Defect formation energy among germanium vacancies

Search across 14 germanium vacancies. Target defect formation energy: 2.543 eV ± 0.400 eV. Each candidate is run with PBE in VASP.

For each candidate, outward shift of the neighbours is already known from earlier calculations:

```
candidate   crystal structure                                                defect  mean outward shift of neighbours (Å)
Si6Ge7Sn                  R3m            Ge vacancy (site 7 of 7), cell of 41 atoms                                 -0.62
Si2Ge3Sn                 Imm2  Ge vacancy (next to 2 Ge and 2 Sn), cell of 29 atoms                                 -0.37
Si2GeC3                  P3m1                          Ge vacancy, cell of 23 atoms                                  0.17
Pt4Si3Ge3               P-6m2            Ge vacancy (6-fold site), cell of 29 atoms                                  0.02
SiGe2SnO8                Cmm2            Ge vacancy (site 1 of 2), cell of 23 atoms                                  0.10
Si5Ge2                   R-3m  Ge vacancy (next to 1 Ge and 3 Si), cell of 41 atoms                                 -0.35
GeSn              zinc blende                          Ge vacancy, cell of 31 atoms                                 -0.39
Si3Ge4Sn                  R3m            Ge vacancy (site 3 of 4), cell of 31 atoms                                 -0.56
WSiGe                    I4mm                          Ge vacancy, cell of 26 atoms                                 -0.04
HfGe2SnO8                C222                          Ge vacancy, cell of 35 atoms                                  0.23
Co4Si3Ge                   R3                          Ge vacancy, cell of 31 atoms                                 -0.05
HfGeO4                 I4_1/a                          Ge vacancy, cell of 23 atoms                                  0.18
Ge3SnO8                  Cmmm            Ge vacancy (site 1 of 2), cell of 23 atoms                                  0.10
SrSc2HfGe2               I4mm            Ge vacancy (9-fold site), cell of 29 atoms                                  0.04
```

Among germanium vacancies, earlier results link a larger outward shift of the neighbours to a higher defect formation energy in most cases. The search uses this to pick the next candidate.

Starting with the Ge vacancy in Pt4Si3Ge3, the defect formation energy comes out as 1.138 eV.

Result too low. Next candidate the Ge vacancy in Ge3SnO8, outward shift of the neighbours 0.10 Å, larger than before. Result 10.583 eV.

A straight line through the last two results puts the target at an outward shift of the neighbours of about 0.03 Å. Closest remaining: the Ge vacancy in SrSc2HfGe2 (0.04 Å), giving 2.485 eV.

The result is close enough to 2.543 eV, so this crystal is the one. Search finished.